## Crystals of two elements screened for a target minimum optical phonon frequency

We look for a crystal with a minimum optical phonon frequency of 118 cm⁻¹, within 4 cm⁻¹, among 12 crystals of two elements. Candidates are calculated one at a time with SevenNet-l3i5+D3(BJ), using SevenNet. For each candidate, the mean atomic mass is already known and is given in the following table.

```
candidate,structure,mean atomic mass (u)
SiBr3,C2/m,66.9
Bi8Se9,R-3m,140.2
SnSe2,CdI2 type,92.2
TiS3,P2_1/m,36.0
NaN3,R-3m,16.3
HgS,P6_3mc,116.3
SnO2,rutile,50.2
Ga2O3,R3m,37.5
InS,P-6m2,73.4
MgI2,R-3m,92.7
Bi2Te3,R-3m,160.2
KN3,R-3m,20.3
```

Among crystals of two elements, a higher mean atomic mass has mostly gone together with a lower minimum optical phonon frequency in earlier results, and the search uses this to choose the next candidate.

The search begins with SnSe2. Its minimum optical phonon frequency is 113 cm⁻¹. That is too low. A candidate with a lower mean atomic mass is needed, so InS (73.4 u) comes next and gives 18 cm⁻¹. The result for InS moved away from the target, against the rule of thumb, so the mean atomic mass does not settle the matter on its own. The search continues. Since the value is too low, the next choice is NaN3, with a lower mean atomic mass of 16.3 u. The result is 146 cm⁻¹. A linear estimate from the last two results places the target near a mean atomic mass of 28.8 u. The closest remaining candidate is TiS3 (36.0 u), which gives 83 cm⁻¹. From the last two results, a straight line reaches the target at a mean atomic mass of roughly 25.1 u. The remaining candidate closest to this is KN3, at 20.3 u, and it gives 120 cm⁻¹. This crystal meets the requirement, and the search ends here.